## Volume per atom of ZrMnO3 (R3c) as a function of biaxial strain in the (0001) plane

At which biaxial strain in the (0001) plane does ZrMnO3 (R3c) attain a volume per atom of 12.06 Å³, to within 0.01 Å³? This was determined from r2SCAN calculations performed with VASP 6.6.1. Calculations are available only at the following settings: -0.75, 0, +0.75 and +1.5 %.

The first setting, 0 %, gives a value of 12.14 Å³.

Because stretching a crystal usually gives it more volume, a value that is too high indicates on which side the target lies. The next run was therefore made at -0.75 % and yielded 12.05 Å³. This agrees with the target of 12.06 Å³ within the tolerance, and the search ends after two runs.